## Volume per atom of V2Sn3Se2S8 (P3m1) as a function of biaxial strain in the (0001) plane

Calculations with PBE+D3(BJ) in VASP 6.6.1 are used to determine the biaxial strain in the (0001) plane at which V2Sn3Se2S8 (P3m1) has a volume per atom of 21.339 Å³, within 0.060 Å³. Runs can be carried out at -3, -1.5, 0, +1.5 and +3 %, and at no other settings.

For the first run, at 0 %, the value obtained is 20.723 Å³. It is known that stretching a crystal usually gives it more volume. With the current value too low, the search therefore continues at +1.5 %, where the result is 20.981 Å³. A straight line through the last two runs reaches the target at about +3.6 %. The nearest available setting is +3 %, which gives 21.298 Å³. With this value inside the tolerance, no further runs are needed.